Which of 15 crystals that contain zirconium has a formation energy of -2.5106 eV/atom, within 0.1000 eV/atom? To find out, I calculated the formation energy of the candidates one at a time with PBE in VASP 6.6.1. The table below lists the volume per atom of each candidate, as known from earlier calculations.

```
candidate    structure  volume per atom (Å³)
ZrHfW2Si2        P-62m                 16.75
Zr5Hf3Si8           Pm                 17.53
Zr9V4Ni       P6_3/mmc                 19.54
Ba2ZrHfTe6       P-3m1                 35.04
ZrTi5O6            P-6                 10.97
Zr2In3Fe3Sn   P6_3/mcm                 18.92
Zr2GeSnO8        I-42m                 11.27
Zr2HfTiO8          I-4                 11.24
ZrVN2           P4/mmm                 10.79
Zr2TiNbO8        P-4m2                 11.00
Zr2Hf3N5          R-3m                 11.86
Zr2HfTiO8         Pmm2                 11.13
Zr4HfC2O3         R-3m                 12.59
SrZrO3            P4mm                 14.64
Zr2HfS6         I4/mmm                 20.32
```

For crystals that contain zirconium, earlier results indicate that the formation energy is mostly higher where the volume per atom is larger. The choice of candidates followed this. For ZrHfW2Si2, the first candidate, the result was -0.5273 eV/atom. Since this exceeds the target, I turned to a crystal with a smaller volume per atom, namely ZrTi5O6 (10.97 Å³), and obtained -2.5753 eV/atom. This is the crystal I was looking for, so the search ends here.